Problem: find the share of Te replaced by S for which the calculated formation energy of TaRhTe4 (single layer) lies within 0.0200 eV/atom of −0.6270 eV/atom. Method: PET-MAD-S 1.6, in UPET. Only the following settings are available for runs: 0, 25, 50, 87.5 and 100 %.

A first calculation at 87.5 % yields −0.9256 eV/atom.

We are below the target and do not yet know in which direction the value rises, so a second run is made at 25 %. It yields −0.6284 eV/atom. The value falls within the tolerance, so no further runs are needed. In all, the search took two runs.